# Tuning the density of CrSb2 (Pnn2) by varying the strain along [010] under uniaxial stress

At what strain along [010] under uniaxial stress does the density of CrSb2 (Pnn2) reach 7.604 g/cm³, to within 0.007 g/cm³? We answer this with calculations using PBEsol in VASP 6.6.1. Calculations are possible at -3.6, -2.4, -1.2 and 0 %, but not at any setting in between.

At 0 %, the first calculation gives 7.463 g/cm³. The current value is too low, and stretching a crystal usually lowers its density. This points towards −2.4 %, where the result is 7.553 g/cm³. A straight line through the last two runs reaches the target at about −3.8 %. The nearest available setting is −3.6 %, which gives 7.606 g/cm³. This result is close enough to the target, so no further runs are needed.